Among 13 films with (001) faces that contain oxygen, we seek an ionisation energy of 7.158 eV, within 0.100 eV. Each trial is one PBEsol calculation in GPAW 26.7.0.

From earlier calculations, the candidates have the following values of mean nearest-neighbour distance.

| candidate | crystal structure | film | mean nearest-neighbour distance (Å) |
|---|---|---|---|
| CsReO4(001) | I4_1/amd | 7.3 Å | 1.942 |
| Sn3Se2O4(001) | – | 8 Å, Se at the surface | 2.158 |
| GeO2(001) | rutile | 7.2 Å | 1.841 |
| ZrTiO4(001) | C2/m | 7.2 Å | 1.925 |
| TiO2(001) | C2/m | 12.5 Å | 1.855 |
| Ge2SnO6(001) | C2/c | 10.6 Å | 1.823 |
| ZrHfO4(001) | P2_1 | 10.5 Å | 2.020 |
| TaAlO4(001) | – | 10 Å, O at the surface | 1.870 |
| BiVO4(001) | I4_1/a | 5.8 Å | 1.810 |
| Ba2PbO4(001) | I4/mmm | 6.6 Å | 2.346 |
| ZrO2(001) | P2_1/c | 5.2 Å | 1.975 |
| MgO(001) | rock salt | 4.2 Å | 2.110 |
| SiO2(001) | P4_12_12 | 5.3 Å | 1.582 |

For films with (001) faces that contain oxygen, earlier results show that those with a larger mean nearest-neighbour distance mostly have a lower ionisation energy, so the choice follows mean nearest-neighbour distance.

1. We start with GeO2(001): 7.000 eV.
2. This is too low, so a crystal with a smaller mean nearest-neighbour distance comes next: Ge2SnO6(001), with a mean nearest-neighbour distance of 1.823 Å. It gives 7.249 eV.

Its value matches 7.158 eV within the tolerance, so this is the crystal looked for.